Locating a desired density among crystals that contain oxygen

To find which of 13 crystals that contain oxygen has a density of 3.713 g/cm³ within 0.200 g/cm³, I calculated the candidates one by one using UPET 0.3.1 at the PET-MAD-S 1.6 level. The mean atomic mass of each candidate is already known and is listed below.

```
candidate  structure  mean atomic mass (u)
CdSe2O5         C2/c                  43.8
TiSnPb2O6     P4/mmm                  67.7
SrSc2SnO6        R32                  39.2
NaInO         P4/mmm                  51.3
Li3TaO4       Pmn2_1                  33.2
WAsO5           Pnma                  48.4
MgHfSi2O7         C2                  33.7
NaMoSO           R3m                  41.7
Na2TiCrO6     P4/mmm                  24.2
WMoO6           Pmm2                  47.0
Hf3SnO8         P3m1                  65.2
LiWO3           R-3c                  47.8
ZrTiPb2O6       P4mm                  64.9
```

The choice was guided by earlier results for crystals that contain oxygen, in which a higher mean atomic mass mostly came with a higher density.

A first calculation for CdSe2O5 gave 4.780 g/cm³.

With the result too high, a lower mean atomic mass was called for, and MgHfSi2O7 (33.7 u) came next, giving 4.907 g/cm³.

MgHfSi2O7 did not follow the expected trend, and its result lies further from the target. Factors other than the mean atomic mass evidently play a part. As the result was above the target, the next candidate needed a lower mean atomic mass. Na2TiCrO6, with 24.2 u, gave 3.781 g/cm³.

Its value matches the target of 3.713 g/cm³ within the tolerance, so this is the crystal I was looking for.